Target: a volume per atom of 21.05 Å³ for AlInSbP (Pmm2), within 0.03 Å³, reached by adjusting the pressure. Each run is a PBEsol calculation in GPAW. Runs can be performed at the following settings only: 0, 0.5, 1, 1.5 and 2 GPa.

The first run is made at 0 GPa. Result: 21.51 Å³. The value so far is too high. Since pressure lowers the volume per atom, 1 GPa was run next. It gave 21.20 Å³.

A straight line through the last two runs reaches the target at about 1.48 GPa. The nearest available setting, 1.5 GPa, gives 21.05 Å³. With this, the target of 21.05 Å³ is matched within the tolerance. The search ends here.